**Finding the biaxial strain in the (0001) plane that gives GaAs (wurtzite) a target density**

This section searches for the biaxial strain in the (0001) plane at which GaAs (wurtzite) has a density of 5.24 g/cm³, within 0.01 g/cm³. The runs use PBEsol in VASP. Results are available for -1.5, -0.75, 0, +0.75 and +1.5 %, and nowhere in between.

The first run, at 0 %, gives 5.30 g/cm³. It is known that stretching a crystal usually lowers its density. With the current value too high, the next setting is +0.75 %, and it gives 5.23 g/cm³. Since this lies within the tolerance of the target, no further runs are needed. For exactly 5.24 g/cm³, interpolation between the runs gives a setting of about +0.643 %.